Finding the pressure that gives Si2GeN4 (Pm) a chosen lattice parameter c

Which pressure gives Si2GeN4 (Pm) a lattice parameter c of 7.6977 Å, within 0.0030 Å? We find out by calculation with PBEsol in VASP. Runs are available only at 0, 1.5, 3, 4.5 and 6 GPa.

At 0 GPa, the first run yields 7.7660 Å.
At this point the value is too high. A known fact helps here: pressure usually shortens the lattice parameters. It points the search toward 1.5 GPa. The value for 1.5 GPa is 7.7484 Å.
By a linear estimate, the target lies at about 5.8 GPa. The nearest setting available is 6 GPa, which yields 7.6988 Å.
This meets the target within the tolerance. The search took three runs.